### Pressure needed for a chosen density in AuO2F6 (P-1)

Question: at which pressure does the density of AuO2F6 (P-1) reach 5.657 g/cm³, within 0.050 g/cm³? We answer this with r2SCAN+D3(BJ) calculations in VASP. Runs can be done at 0, 2, 4 and 8 GPa and nowhere else. Any answer has to come from one of these settings.

At 0 GPa, the first calculation gives 5.053 g/cm³. The search stands at a value that is too low. It is known that pressure raises the density. Following that, the next setting is 2 GPa. It gives 5.393 g/cm³. Drawing a straight line through the last two results gives about 3.6 GPa. The next run is at 4 GPa, the nearest option. The result is 5.630 g/cm³. This meets the target. At 4 GPa, the value is 5.630 g/cm³, after three runs in total.